At which strain along [001] under uniaxial stress does the uniaxial stress of SrZrO3 (I4/mcm) reach 4.2 GPa, within 0.5 GPa? This is answered with MACE-MPA-0 calculations in MACE. The accessible settings are limited to -1.6, -0.8, +0.8 and +1.6 %, and no intermediate values can be run.

The search starts at -1.6 %, which gives -4.9 GPa. It is known that more stretching needs more tensile stress. With the current value too low, the search moves to -0.8 %, and the run returns -2.3 GPa.

This moved toward the target without reaching it, so +0.8 % is tried next and gives 2.2 GPa. Using a straight line through the last two runs, the estimate is about +1.51 %. The nearest setting, +1.6 %, yields 4.2 GPa. Here the result falls within the tolerance, which concludes the search.